**Search across crystals that contain potassium for a given maximum zone-centre phonon frequency without LO shift**

Target: a maximum zone-centre phonon frequency without LO shift of 117 cm⁻¹, within 20 cm⁻¹, among 9 crystals that contain potassium. Candidates are calculated sequentially with PET-OMat-S in UPET 0.3.1.

Earlier calculations give the following values of bulk modulus for the candidates.

| candidate | bulk modulus (GPa) |
|---|---|
| KMgBi (P4/nmm) | 19.0 |
| KBaV2O6 (Fm-3m) | 159.3 |
| K2FeAuH6 (P4/mmm) | 35.8 |
| K2InTl (F-43m) | 13.3 |
| KBaAl2Au2 (Cm) | 31.6 |
| KAsS2 (R-3m) | 46.0 |
| KVS2 (R3m) | 55.7 |
| K3BaSe2Br (P4/mmm) | 20.2 |
| KLiSnN2 (P-4m2) | 52.0 |

Among crystals that contain potassium, a higher bulk modulus has mostly gone with a higher maximum zone-centre phonon frequency without LO shift in earlier results. The search uses this to decide which candidate to try.

For the first candidate, K2FeAuH6, the result is 1598 cm⁻¹.

The result lies above the target. We therefore move to a lower bulk modulus and try K2InTl (13.3 GPa), which gives 120 cm⁻¹.

As this falls within the tolerance, the search ends with this crystal after two runs.